Which share of Si replaced by Ge gives TiNiSi (half-Heusler) the wanted lattice parameter a

Here I determine the share of Si replaced by Ge at which TiNiSi (half-Heusler) reaches a lattice parameter a of 5.5257 Å, within 0.0050 Å, by calculation with MACE-MPA-0+D3(BJ) in MACE. Only the following settings can be computed: 0, 25, 50, 75 and 100 %.

I start at 100 %, which gives 5.5954 Å. Starting from the extreme setting gave a value that is too high, so I move inward to 50 %. The result is 5.5496 Å. The straight line through the last two runs crosses the target at about 24 %. I therefore calculate at 25 %, the nearest setting, which yields 5.5269 Å. I am now within the tolerance of the target and stop after three runs.

The following table gathers the runs in sequence, from the first to the last.

| share replaced (%) | a (Å) |
|---|---|
| 100 | 5.5954 |
| 50 | 5.5496 |
| 25 | 5.5269 |